**Which biaxial strain in the (110) plane gives KTi2PC (P4mm) the density we want?**

Calculations with PBEsol, run in GPAW, are used here to find the biaxial strain in the (110) plane that brings the density of KTi2PC (P4mm) to 2.779 g/cm³ within 0.007 g/cm³. Not every setting is open to calculation. Runs can be carried out at -2.25, -1.5, -0.75 and 0 % only.

To begin with, a calculation at -1.5 % yields 2.828 g/cm³. It is well established that stretching a crystal usually lowers its density. Given that the current value is too high, -0.75 % is the natural next choice, and it yields 2.793 g/cm³.

Closer, but not close enough. Pushing on to 0 % gives 2.759 g/cm³. The search ends without a match. The settings -0.75 % and 0 % are neighbours, and the target of 2.779 g/cm³ lies between their results, yet neither comes within the tolerance. The closer of the two is -0.75 %, with 2.793 g/cm³, and a straight line between the two results reaches the target at about -0.44 %.